### Target Fermi velocity of Fe2NiPt (P2/m) via control of strain along [010] under uniaxial stress

Objective: find the strain along [010] under uniaxial stress at which the Fermi velocity of Fe2NiPt (P2/m) reaches 3.011 ×10⁵ m/s within 0.020 ×10⁵ m/s. Each run is a PBE calculation in the unnamed plane-wave code. Runs are available only at the following settings: -1.5, 0, +1.5 and +3 %.

Run 1, at 0 %: 3.109 ×10⁵ m/s. The value is too high, and the direction of change is not yet known. A second run at +1.5 % gives 3.002 ×10⁵ m/s. This value lies within the tolerance around the target of 3.011 ×10⁵ m/s, so the search stops here.